# Which of the crystals of the NiAs type has the Fermi velocity we want?

In this exercise I search 10 crystals of the NiAs type for a Fermi velocity of 7.8 ×10⁵ m/s, within 0.3 ×10⁵ m/s, calculating one candidate at a time with r2SCAN in VASP. For the structures themselves I relied on a prior relaxation with PBE. The following table gives the known mean atomic mass of every candidate.

| candidate | mean atomic mass (u) |
|---|---|
| CrSe | 65 |
| TiS | 40 |
| NiSb | 90 |
| PtBi | 202 |
| NiBi | 134 |
| NiTe | 93 |
| GaBi | 139 |
| PdSb | 114 |
| VP | 41 |
| PtSb | 158 |

I choose the candidates using a trend from earlier results: among crystals of the NiAs type, the Fermi velocity is mostly higher where the mean atomic mass is higher.

Starting with NiSb, I find 6.4 ×10⁵ m/s. This is too low, so I take a crystal with a higher mean atomic mass next: PdSb, whose mean atomic mass is 114 u. It gives 7.9 ×10⁵ m/s. This is the crystal I was after, which ends the search.